Which of 17 crystals that contain selenium has an effective hole mass of 0.40 mₑ, within 0.04 mₑ? Candidates are calculated one at a time with LAK in VASP. For the structures, a prior r2SCAN relaxation was used. Known minimum direct gaps of the candidates, taken from earlier calculations:

| candidate | minimum direct gap (eV) |
|---|---|
| AgSbSeS (R3m) | 1.11 |
| ZnCd7Se8 (P3m1) | 1.45 |
| Cd4Te2SeS (Pm) | 0.75 |
| Y2Se3 (Immm) | 2.43 |
| ZrSnPb2Se6 (Cm) | 1.42 |
| Au3AsSe3 (R3c) | 1.75 |
| CsYSe2 (R-3m) | 3.03 |
| Zn2SeS (P3m1) | 2.51 |
| Mg3Zn5Se8 (Pm) | 2.77 |
| Cd5SeS4 (R3m) | 1.49 |
| In4TeSe2S (Fmm2) | 0.40 |
| Cd7HgSe8 (P3m1) | 0.89 |
| CsLaSe2 (R-3m) | 2.90 |
| BaHgGeSe4 (Ama2) | 1.82 |
| Zn7SeS6 (Imm2) | 2.87 |
| Li3AgSe2 (R-3m) | 2.31 |
| SnPb2Se2S (I4mm) | 0.44 |

Within crystals that contain selenium, earlier results mostly pair a larger minimum direct gap with a larger effective hole mass. The selection follows this.

1. For ZrSnPb2Se6, the first candidate, the calculated effective hole mass is 1.07 mₑ.
2. Too high. Next is In4TeSe2S, which has a smaller minimum direct gap (0.40 eV), giving 0.37 mₑ.

That matches the target within tolerance, and the search ends with this crystal.